This section searches 12 crystals that contain aluminium for a Debye temperature of 173 K, with a tolerance of 20 K. Each candidate is calculated in turn with SevenNet-0 using SevenNet. Earlier calculations provide the volume per atom for all candidates. These values are collected below.

<table>
<tr><th>candidate</th><th>structure</th><th>volume per atom (Å³)</th></tr>
<tr><td>LaY5Al2O12</td><td>Cm</td><td>13.78</td></tr>
<tr><td>Al2GeSnO6</td><td>R3</td><td>10.49</td></tr>
<tr><td>ScAl3Ga2N6</td><td>C2/m</td><td>9.22</td></tr>
<tr><td>Al2In2SbAs3</td><td>R3m</td><td>27.92</td></tr>
<tr><td>AlAuO2</td><td>R-3m</td><td>11.52</td></tr>
<tr><td>AlGa3InSb5</td><td>Imm2</td><td>31.37</td></tr>
<tr><td>Al2CuAg</td><td>Cm</td><td>15.18</td></tr>
<tr><td>AlGaInSb3</td><td>P3m1</td><td>32.20</td></tr>
<tr><td>YScAl2In2N6</td><td>P3m1</td><td>11.62</td></tr>
<tr><td>GdY3Al4O12</td><td>Pm</td><td>10.53</td></tr>
<tr><td>Al3As2P</td><td>I-4m2</td><td>22.55</td></tr>
<tr><td>AlRu2Si</td><td>P4/mmm</td><td>12.99</td></tr>
</table>

Within crystals that contain aluminium, earlier results link a larger volume per atom to a smaller value of Debye temperature in most cases. The candidates are chosen accordingly.

1. Starting with AlRu2Si, the Debye temperature is found to be 413 K.
2. The result lies above the target. The search therefore moves to Al3As2P, whose volume per atom is larger at 22.55 Å³, and obtains 391 K.
3. Too high a value calls for a larger volume per atom, so AlGaInSb3 (32.20 Å³) follows. It gives 177 K.

This crystal matches the target 173 K, so the search stops here after three runs.